Exercise: at which biaxial strain in the (010) plane does the density of WAs2 (C2/m) reach 10.906 g/cm³, within 0.030 g/cm³? We answer this with HSE06 calculations in the unnamed plane-wave code. Consider only -1.2, 0, +1.2 and +2.4 %, since runs at any other setting are not possible here.

At 0 %, the calculation yields 11.071 g/cm³. The value so far is too high. Since stretching a crystal usually lowers its density, the next setting is +2.4 %. It gives 10.712 g/cm³.

Drawing a straight line through the last two results puts the target near +1.1 %. The closest setting available is +1.2 %. It gives 10.892 g/cm³. Since this agrees with the target 10.906 g/cm³ within the tolerance, the search stops here.